This search covers 12 crystals that contain silicon. The goal is a band gap of 1.50 eV, within 0.20 eV. Candidates are calculated one at a time with HSE06 in VASP 6.6.1. The atomic positions and cells had already been relaxed with PBEsol. Each candidate comes with a known mean atomic mass. Here are the values.

```
candidate          mean atomic mass (u)
Si3Ge (Fmm2)                       39.2
Ag2HgSiO4 (Pc)                     63.6
Si5GeC6 (P3m1)                     23.8
TiSiSn2O8 (I-4m2)                  36.8
TiSi3O8 (Immm)                     21.7
Mg2SiGeSe6 (R3)                    62.3
Si2Ge3Sn (Cmc2_1)                  65.5
Si7C (R3m)                         26.1
Si3PbC4 (Amm2)                     42.4
PdRuSi2 (P2_1)                     65.9
SiC3 (P-4m2)                       16.0
SiGeO4 (I-4m2)                     27.5
```

We know something about crystals that contain silicon from earlier results. When their mean atomic mass rises, their band gap mostly falls. So a candidate with a higher mean atomic mass likely has a smaller band gap.

We begin with TiSi3O8, which gives 3.65 eV. Too high. We move to a higher mean atomic mass and choose Si3PbC4 (42.4 u). The result is 1.37 eV. The value agrees with 1.50 eV within the tolerance. So this crystal is the one we wanted.